## Selecting from crystals of space group I4/mmm a crystal with a required Drude plasma energy

The question in this section is which of 11 crystals of space group I4/mmm has a Drude plasma energy of 10.6 eV, to within 0.2 eV. The Drude plasma energy was calculated one candidate at a time with r2SCAN in the unnamed code. Earlier calculations give the volume per atom for every candidate, as shown in the following table.

| candidate | volume per atom (Å³) |
|---|---|
| AlCuPd2 | 13.57 |
| Al4CuW | 17.60 |
| ZrNi2Si2 | 13.56 |
| Ti2Mo | 16.44 |
| HfNi2Si2 | 13.34 |
| InAu2 | 19.39 |
| Al4CuMo | 17.50 |
| In | 26.25 |
| AgAu2 | 17.60 |
| NbNi2Si2 | 12.76 |
| Au2Sn | 20.11 |

Earlier results for crystals of space group I4/mmm show that those with a larger volume per atom mostly have a higher Drude plasma energy, and this was used to guide the choice of candidates.

First, NbNi2Si2 was calculated, and the result is 3.6 eV. The value is below the target, so the next candidate has a larger volume per atom. This is In (26.25 Å³), which gives 10.6 eV. As this falls within the tolerance, this crystal is the one sought, and no further crystals were examined.